At what pressure does the Fermi velocity of Fe2PBr (R-3m) reach 1.81 ×10⁵ m/s, to within 0.02 ×10⁵ m/s? In this example we answer that question with PBEsol calculations in VASP 6.6.1. Each calculation has to use one of the settings listed here: 0, 3, 6 and 9 GPa.

The first run, at 0 GPa, gives 1.48 ×10⁵ m/s.

Because the first run was already at an extreme setting and came out too low, only settings in the other direction remain. We therefore move to 3 GPa, which gives 1.58 ×10⁵ m/s.

Using a linear estimate based on the last two runs, the target should lie at about 9.9 GPa. We try 9 GPa, the nearest available setting, which gives 1.80 ×10⁵ m/s.

That falls within the tolerance, and the search is complete.

The runs discussed above are collected in the table below, in the order in which they were carried out.

| pressure (GPa) | mean Fermi velocity (×10⁵ m/s) |
|---|---|
| 0 | 1.48 |
| 3 | 1.58 |
| 9 | 1.80 |